Which share of Al replaced by Ga gives Al2O3 (R-3c) the Young's modulus we want?

The task is to find the share of Al replaced by Ga at which Al2O3 (R-3c) has a Young's modulus of 317.7 GPa, within 7.0 GPa. I use PBEsol in VASP for the calculations. Keep in mind that the calculations cover just 0, 25, 50, 75 and 100 %. Values in between were not computed.

Starting at 100 %, I obtain 248.7 GPa. Because the first setting was already the last one available in its direction, a value that is too low leaves me with one side to search. I pick 50 % and obtain 313.1 GPa. That is within the tolerance, which ends the search.